Identification of a crystal with a prescribed surface energy among films with (0001) faces that contain gold

Which of 9 films with (0001) faces that contain gold has a surface energy of 0.94 J/m², to within 0.01 J/m², is determined by calculating one candidate after another with PBEsol in VASP.

For each candidate, the mean nearest-neighbour distance has been obtained in earlier calculations. These values are collected in the table below.

\begin{tabular}{lrrr}
\hline
candidate & crystal structure & film & mean nearest-neighbour distance (Å) \\
\hline
Mg3Au(0001) & P6\_3/mmc & 4.2 Å & 2.7492 \\
Mg2Au3(0001) & P-3m1 & 5.6 Å & 2.6672 \\
Ag3Au(0001) & P6\_3/mmc & 11.8 Å & 2.8600 \\
CuAu2(0001) & P-3m1 & 19.8 Å & 2.6538 \\
InAu3O2(0001) & R-3m & 10.1 Å & 2.0785 \\
LaAu3(0001) & P6\_3/mmc & 7.1 Å & 2.9238 \\
Au(0001) & P6\_3/mmc & 12.0 Å & 2.8661 \\
Ga2InAu2(0001) & P6\_3/mmc & 12.8 Å & 2.6183 \\
AgAu2(0001) & CdI2 type & 21.1 Å & 2.8627 \\
\hline
\end{tabular}

Earlier results for films with (0001) faces that contain gold show that those with a larger mean nearest-neighbour distance mostly have a higher surface energy. This was used to guide the choice of candidates.

The first candidate is InAu3O2(0001), for which a surface energy of 0.16 J/m² is obtained. A crystal with a larger mean nearest-neighbour distance is required because the result lies below the target. Ag3Au(0001), with a mean nearest-neighbour distance of 2.8600 Å, is calculated next and gives 0.99 J/m². A crystal with a smaller mean nearest-neighbour distance is required because the result lies above the target. Mg3Au(0001), with a mean nearest-neighbour distance of 2.7492 Å, is calculated next and gives 0.94 J/m². This crystal is thus the one sought, and no further candidates were calculated. In total, three runs were made.